The question addressed here is at which share of Ni replaced by Co the lattice parameter c of Fe2Ni3Ru (P4/mmm) comes to 10.31 Å within 0.02 Å. Calculations with PBEsol in VASP provide the answer. Calculations are available only at the settings 0, 16.7, 66.7, 83.3 and 100 %.

The search begins at 66.7 %, where the result is 10.36 Å.
As the value exceeds the target and the direction of change is not yet known, a further run at 0 % is made. It yields 10.76 Å.
The last step moved in the wrong direction, so the next run is made on the other side, at 83.3 %. It gives 10.31 Å.
With the result inside the tolerance, the search is complete after three runs.

The runs described above are listed below in the order in which they were performed.

| share replaced (%) | c (Å) |
|---|---|
| 66.7 | 10.36 |
| 0 | 10.76 |
| 83.3 | 10.31 |